## Mean nearest-neighbour distance of Sb4Se3S3 (single layer) as a function of biaxial strain in its plane

We want to know the biaxial strain in its plane at which Sb4Se3S3 (single layer) has a mean nearest-neighbour distance of 2.5710 Å, to within 0.0010 Å. The runs below were done with PBEsol in VASP. Calculations are available only at the following settings: 0, +1, +2 and +4 %.

The search begins with a run at +4 %. The result is 2.5830 Å.

We know that stretching a crystal usually moves its atoms apart. With the value too high, the next run uses +2 % and gives 2.5706 Å. The result lies within the tolerance, and no further runs are needed.